Finding the pressure that gives CoCuAg2 (Pmm2) the wanted Fermi velocity

The goal is to find the pressure at which the Fermi velocity for CoCuAg2 (Pmm2) comes to 2.83 ×10⁵ m/s, within 0.01 ×10⁵ m/s. I ran PBEsol calculations in GPAW 26.7.0 at several settings. The calculations can only be done at 0, 3, 6, 9 and 12 GPa. Any answer has to come from that set.

At 0 GPa, the first calculation comes out at 2.70 ×10⁵ m/s. That first value was too low, and because it came from the setting at the edge of the range, there's just one direction left to try. 6 GPa came next and gave 2.77 ×10⁵ m/s.

A straight-line fit to the last two runs points to about 11.1 GPa. The nearest setting is 12 GPa, with a result of 2.84 ×10⁵ m/s. That sits within the tolerance of the target, so no further runs are needed. Total: three runs.